**Tuning the mean nearest-neighbour distance of LaS (rock salt) by pressure**

The question is which pressure brings the mean nearest-neighbour distance of LaS (rock salt) to 2.8968 Å, within 0.0008 Å. It is answered by PBEsol calculations carried out with VASP 6.6.1. Runs are available at 0, 0.5, 1 and 1.5 GPa and at no intermediate or further settings.

A first run at 0 GPa results in 2.9018 Å. Because pressure usually brings the atoms closer together, a value that is too high indicates which side to search. The next setting was 1 GPa, and the result was 2.8914 Å. A linear estimate based on the last two runs gives 0.48 GPa. This is rounded to the nearest available setting, 0.5 GPa, which gives 2.8965 Å. This meets the target within the tolerance. The search stops here, with three runs made in total.